Which of the 11 crystals of three elements has a refractive index of 1.908, to within 0.030? Calculations with PBE in Quantum ESPRESSO answer this, taking one candidate at a time. Structures: relaxed with LDA prior to these calculations.

Values of band gap for the candidates, from earlier calculations:

| candidate | band gap (eV) |
|---|---|
| Zr2SN2 (P6_3/mmc) | 0.6 |
| HfSiO4 (I-4m2) | 4.2 |
| ScInN2 (P3m1) | 1.6 |
| Rb2TeCl6 (Fm-3m) | 2.3 |
| KNbO3 (P4mm) | 1.7 |
| CaTiO3 (P4mm) | 2.3 |
| BaTiO3 (P4mm) | 1.9 |
| PbTiO3 (P4mm) | 1.6 |
| CaZnO2 (P3m1) | 1.8 |
| SrTiO3 (P4mm) | 2.0 |
| Na3ClO (Pm-3m) | 2.3 |

For crystals of three elements, earlier results indicate that the refractive index is mostly lower where the band gap is larger. The search uses this as a guide.

Starting with BaTiO3, the calculated refractive index is 2.520. The value is above the target, which calls for a larger band gap. Rb2TeCl6, at 2.3 eV, gives 1.927. The tolerance is met, and this crystal is the one looked for. The search took two runs.